At which biaxial strain in the (001) plane does CrWO6 (P2_1/m) attain a band gap of 1.08 eV within 0.01 eV? I address this question with LDA in SIESTA 5.4.2. All structures were relaxed with rev-vdW-DF2 prior to the calculations reported here. The settings available to me were 0, +1, +2 and +3 %, and I have no results in between.

A first calculation at 0 % results in 1.00 eV. I began at an extreme of the setting range and obtained a value below the target. That left settings on one side only, and I continued with +1 %, which yielded 1.04 eV.

A linear estimate from the last two points gives about +2.0 %. I therefore run at +2 %, the nearest available setting, and get 1.08 eV. The result agrees with 1.08 eV within the tolerance, which concluded the search. In total I made three runs.